## Matching a wanted maximum zone-centre phonon frequency without LO shift among crystals that contain lead

I had 11 crystals that contain lead and wanted one with a maximum zone-centre phonon frequency without LO shift of 172.6 cm⁻¹, give or take 20.0 cm⁻¹. Using PBEsol in the unnamed plane-wave code, I calculated the maximum zone-centre phonon frequency without LO shift for one candidate after another.

Earlier calculations already give the mean nearest-neighbour distance of each candidate, and I have collected them in the table below.

```
candidate	structure	mean nearest-neighbour distance (Å)
ZrSn2Pb3O9	Pmm2	2.130
NbRu2PbO6	P4/mmm	2.073
Ti2MnPbO6	P4/mmm	2.069
PbSnS2	R-3m	2.894
HgPb2SeS2	P-3m1	2.872
HfTi2Pb3O9	P4/mmm	2.126
BaSn2PbO6	Amm2	2.160
CsKPb2I6	P4/mmm	3.379
Pb4TeSe2S	P3m1	2.922
CaPbO3	R-3	2.185
Pb4Se3S	P-6m2	2.933
```

Among crystals that contain lead, earlier results suggest that a larger mean nearest-neighbour distance mostly goes with a lower maximum zone-centre phonon frequency without LO shift. That gave me a way to choose.

The search opens with HgPb2SeS2, whose maximum zone-centre phonon frequency without LO shift turns out to be 221.4 cm⁻¹. The result is above the target, so I picked Pb4Se3S, whose mean nearest-neighbour distance is larger at 2.933 Å. It gives 176.5 cm⁻¹. That value is what I was looking for, so the search ends with this crystal.